Finding the biaxial strain in the (0001) plane that gives AlN (wurtzite) a desired band gap

The question here is at which biaxial strain in the (0001) plane the band gap of AlN (wurtzite) reaches 5.953 eV, within 0.020 eV. Calculations with HSE06@PBE in GPAW are used to answer it. The geometries used here come from an earlier relaxation with PBEsol. Calculations are available only at the following settings: -2.25, -1.5, -0.75 and 0 %.

The first run, at 0 %, gives 5.539 eV. The opening run was placed at the edge of the range of settings. Its result fell short of the target, which leaves only the settings on one side to explore. Moving to -1.5 % gives 5.871 eV. That moved in the right direction without reaching the target. A run further on, at -2.25 %, gives 5.945 eV. With that, the target is met within the tolerance, and the search ends.